In this exercise we ask at which pressure the maximum zone-centre phonon frequency without LO shift of ScS (rock salt) reaches 348.0 cm⁻¹, within 2.0 cm⁻¹. We answer it with PBEsol calculations in the unnamed code. The available settings are limited to 0, 2, 4 and 8 GPa.

As a starting point we take 0 GPa, which gives 326.0 cm⁻¹. We began at one end of the range and got a value below the target. The search can only continue in one direction now. Trying 2 GPa gives 337.3 cm⁻¹.

A linear estimate from the last two runs puts the target at roughly 3.9 GPa. The nearest setting we can use is 4 GPa, which gives 348.0 cm⁻¹. So 4 GPa is our answer, with 348.0 cm⁻¹. We reached it in three runs.